Among 17 crystals of space group Amm2, we look for a mean nearest-neighbour distance of 2.14 Å. A deviation of up to 0.04 Å is accepted. Candidates are calculated one by one with PBEsol, using GPAW 26.7.0. Known in advance: the mean atomic mass of each candidate. Here it is:

```
candidate,mean atomic mass (u)
BaSrTa2O6,68
ZrHf2NbO8,56
Ti2NiPd3Ge3,77
Ta2Nb3C2N3,71
HfWSi4,79
BeCdTeSe,82
Ga3InSb3As,96
NbMnC2,43
Zr2NbRu3Si3,74
Sr3LaTaAl3O12,43
TiTaAl2,71
CdCu2SnTeSe3,90
SnPN3,38
In2BrCl,86
Si14GeSn,37
RbIn3C5,54
Ti3Ga2Cu3B,54
```

In crystals of space group Amm2, mean atomic mass and mean nearest-neighbour distance mostly rise together: a higher mean atomic mass goes with a larger mean nearest-neighbour distance. Earlier results show this, and we use it here. We start with Sr3LaTaAl3O12. The result is 2.05 Å. Below the target. Next candidate: RbIn3C5, with a higher mean atomic mass of 54 u. Result: 1.87 Å. For RbIn3C5, the value moved the wrong way. The mean atomic mass alone does not decide the result. We continue. Since the result is too low, we choose a crystal with a higher mean atomic mass. This is BaSrTa2O6, at 68 u. Its result is 2.16 Å. This crystal meets the target of 2.14 Å. The search ends after three runs.